I looked for the strain along [110] under uniaxial stress at which the transverse strain of AlNi (CsCl type) reaches 0.62 %, within 0.05 %, by calculating it with PBEsol in the unnamed code. Only -2, -1, +1 and +2 % can be used as settings.

At +1 %, the first calculation yields -0.25 %. I found the value to be too low. As a crystal that is stretched in one direction usually shrinks across it, the next setting to try was -2 %, and it gave 0.59 %. This falls within the tolerance, which ends the search after two runs.